We search 11 crystals of space group P3m1 for an effective hole mass of 0.82 mₑ, within 0.02 mₑ, and calculate the effective hole mass for one candidate at a time with GLLB-SC in GPAW 26.7.0. We first relax all structures with PBE and then carry out the calculations on them. Earlier calculations give the minimum direct gap of each candidate, as listed below.

\begin{tabular}{lr}
\hline
candidate & minimum direct gap (eV) \\
\hline
Al2GaSb3 & 0.801 \\
MgCd2TeSe2 & 1.567 \\
Al2GaP3 & 3.189 \\
Al2InP3 & 2.980 \\
Zn2CdHg3S6 & 0.949 \\
Al4InBN6 & 2.419 \\
ScAlGaN3 & 3.659 \\
Al5GaN6 & 5.227 \\
Al3SbAs2 & 1.444 \\
Al2GaAs3 & 1.679 \\
Al5BN6 & 5.988 \\
\hline
\end{tabular}

Earlier results show a trend for crystals of space group P3m1. When their minimum direct gap is larger, their effective hole mass is mostly larger as well, so I let this guide the choice. Our first calculation treats Al2GaP3 and gives an effective hole mass of 0.32 mₑ. The value falls short of the target. We therefore try Al5BN6, which has a larger minimum direct gap of 5.988 eV, and obtain 0.82 mₑ. This matches 0.82 mₑ within the tolerance, so the search ends here after two runs.